For ScFe2 (P6_3/mmc), the biaxial strain in the (0001) plane giving a net spin moment per atom of 0.872 μB, to within 0.004 μB, was sought through a series of calculations with LDA in CP2K. The geometries used here came from an earlier relaxation with PBEsol. At no setting other than -1, 0, +1 and +2 % was a run possible.

The search began at 0 %, where the calculation gave 0.898 μB. The value lay above the target. Since a single run gave no direction, a second was made at +1 %, giving 0.928 μB.

From the last two runs, a linear estimate placed the target at roughly −0.9 %. The nearest setting available was −1 %, which gave 0.875 μB. With this value inside the tolerance, the search was complete after three runs.